# Finding a crystal with the right electron affinity among films with (110) faces

Which of 11 films with (110) faces has an electron affinity of 4.6 eV, within 0.1 eV? We calculate the electron affinity with PBE in GPAW, one candidate at a time. Before these calculations, the crystal structures had been relaxed with a different method, PBEsol. Before we start, it helps to look at the band gap of each candidate, which is known from earlier calculations.

```
candidate	crystal structure	film	band gap (eV)
InN(110)	zinc blende	5.3 Å	0.641
AgCl(110)	rock salt	15.4 Å	0.936
KNaSe(110)	half-Heusler	12.9 Å	1.855
LiAgTe(110)	half-Heusler	9.2 Å	1.211
LiF(110)	rock salt	4.3 Å	5.667
PbS(110)	rock salt	4.2 Å	1.747
AlAs(110)	zinc blende	14.1 Å	0.820
PbTe(110)	rock salt	4.6 Å	1.153
NaBr(110)	rock salt	4.2 Å	3.908
Pb3TeSe2(110)	I4/mmm	6.2 Å	0.951
SiC(110)	zinc blende	6.2 Å, H-capped	2.441
```

For films with (110) faces, earlier results suggest that a larger band gap usually goes with a smaller electron affinity. This helps us decide which candidate to try. We start with AlAs(110). The calculation gives 4.4 eV. Since the value falls short, we look for a smaller band gap. InN(110) has 0.641 eV, and its result is 4.5 eV. This lies within the tolerance, so the search ends with this crystal.